Which of 8 point defects in crystals that contain gallium has a change in volume per atom of 0.71 %, within 0.07 %? The change in volume per atom is calculated with PBE+D3(BJ) in VASP, one candidate at a time. The following table lists the distance to the site's neighbours for every candidate, taken from earlier calculations.

```
candidate   crystal structure                                                                defect  mean distance to neighbours (Å)
GaSe                 P6_3/mmc                      25% Bi, −0.8% biaxial strain in the (0001) plane                           2.8092
GaCuI4                   C2/m                                                                25% Si                           2.8710
GaInSe2                 P-3m1  Cd-doped, −1.2% biaxial strain in the (0001) plane, cell of 32 atoms                           2.6519
GaIn3Se2S2                R3m                                            Cl-doped, cell of 32 atoms                           2.7339
Ga4Te2SeS                P3m1                                            Cl-doped, cell of 32 atoms                           2.6874
GaIn3TeSe3               P3m1                                                                25% Ge                           2.5742
GaInTe2                 P-6m2                                                                25% Pb                           3.0623
GaIn3Se3S                P3m1                    8.33% Sb, −1.5% biaxial strain in the (0001) plane                           2.5910
```

For point defects in crystals that contain gallium, earlier results link a larger distance to the site's neighbours to a larger change in volume per atom in most cases. The choice of the next candidate follows this trend. The first candidate is GaSe with 25% Bi, with a change in volume per atom of 4.43 %. Too high, so the search moves to a smaller distance to the site's neighbours. The choice is GaIn3TeSe3 with 25% Ge, with 2.5742 Å, which gives 0.74 %. Its result meets the target of 0.71 % within the tolerance, and the search among the crystals ends.